The target was an estimated Vickers hardness of 3.6 GPa, within 0.1 GPa, and the candidates were 15 crystals that contain phosphorus. I calculated them one at a time with PET-OMat-S in UPET.

For each candidate, the formation energy from earlier calculations is shown in the table.

```
candidate	formation energy (eV/atom)
In4As3P (R3m)	-0.2277
AlIn4P2N3 (R3m)	-0.0665
Ga4In2As3P3 (P3m1)	-0.2771
AlIn4P5 (Imm2)	-0.3060
In2AsP (R3m)	-0.2246
B5P4N (Cm)	-0.3591
In4SbAsP2 (Amm2)	-0.1675
Al5GaAs3P3 (Cm)	-0.5187
AlIn4Sb2P3 (R3m)	-0.1436
Al2InAsP2 (P3m1)	-0.4232
Al2In3As4P (Cm)	-0.3311
GaInBP3 (Imm2)	-0.0838
Al2Ga3SbAs3P (Cm)	-0.3299
Ga2InP3 (I-4m2)	-0.3387
AlInP2 (R3m)	-0.4038
```

For crystals that contain phosphorus, a higher formation energy had mostly gone with a lower estimated Vickers hardness in earlier results. I chose candidates with that in mind. I started with In2AsP, which gave 4.3 GPa. Since the value was too high, I went for In4SbAsP2, with a higher formation energy of −0.1675 eV/atom. It came out at 3.9 GPa. A straight line through the last two results put the target at a formation energy of about −0.1247 eV/atom. Of the crystals left, AlIn4Sb2P3 came nearest (−0.1436 eV/atom), and it gave 3.6 GPa. That was within the tolerance of the target, so this crystal was the one I was looking for.